Transverse speed of sound across crystals of two elements: progress toward a match

We have been working through 12 crystals of two elements to find one with a transverse speed of sound of 1.16 km/s, within 0.09 km/s, by calculating the transverse speed of sound of each candidate in turn with PET-MAD-S 1.6 in UPET 0.3.1. The mean nearest-neighbour distance of each candidate is known from earlier calculations and is listed in the table below.

```
candidate	mean nearest-neighbour distance (Å)
WC (wurtzite)	1.98
ThAs (CsCl type)	3.15
SiSn5 (P-3m1)	2.72
LiPb (P4/mmm)	3.07
AuSn3 (Cu3Au type)	3.23
CuSe (zinc blende)	2.35
TaMo3 (Fm-3m)	2.76
Mg2Ge (antifluorite)	2.76
YH2 (fluorite)	2.26
LuMg (WC type)	3.32
TaW7 (P-4m2)	2.61
SnSe (rock salt)	3.01
```

The selection was guided by the trend seen earlier for crystals of two elements, in which a larger mean nearest-neighbour distance mostly comes with a lower transverse speed of sound.

A first calculation, for CuSe, yielded a transverse speed of sound of 1.69 km/s. This is too high, so we turned next to a crystal with a larger mean nearest-neighbour distance, namely TaW7, whose mean nearest-neighbour distance is 2.61 Å. It gave 2.55 km/s. Against our expectation, TaW7 took us further from the target, which shows that the mean nearest-neighbour distance is not the only factor involved. The search went on nonetheless. With the value above the target, we moved to AuSn3, whose mean nearest-neighbour distance of 3.23 Å is larger, and found 1.01 km/s. A linear estimate from the latest two points places the target at a mean nearest-neighbour distance of about 3.17 Å, and ThAs, whose mean nearest-neighbour distance of 3.15 Å is closest among those left, gave 1.17 km/s. The search therefore stopped with this crystal as the one being looked for.